**Screening crystals of space group Cm for a chosen minimum direct gap**

Among 12 crystals of space group Cm, we are looking for one with a minimum direct gap of 0.241 eV, within 0.050 eV. We compute the minimum direct gap for one crystal after another, using r2SCAN in VASP. One thing to keep in mind is that the structures were relaxed with r2SCAN+D3(BJ) before these calculations were done. Here is the mean atomic mass of each candidate, known before the search starts.

| candidate | mean atomic mass (u) |
|---|---|
| BiSbS3 | 85.4 |
| GeSnBi4Te8 | 146.3 |
| WMoTe4 | 131.7 |
| WMoTeS3 | 83.9 |
| Mo3TeSe5 | 90.0 |
| GaIn5Te3Se3 | 105.3 |
| Sb2Te2S | 106.2 |
| AlB4As2N3 | 26.2 |
| Bi2Te2Se | 150.4 |
| In4TeSe2S | 97.1 |
| Mo4Se5S3 | 72.9 |
| BiSb3Te3S3 | 105.3 |

For crystals of space group Cm, earlier results suggest that a higher mean atomic mass mostly goes with a smaller minimum direct gap. That tells us which candidate to try. We start with Mo4Se5S3, and its minimum direct gap comes out as 1.577 eV. The result exceeds the target. The next choice, GeSnBi4Te8, has a higher mean atomic mass of 146.3 u and gives 0.272 eV. That settles it: this is the crystal we were looking for, found after two runs.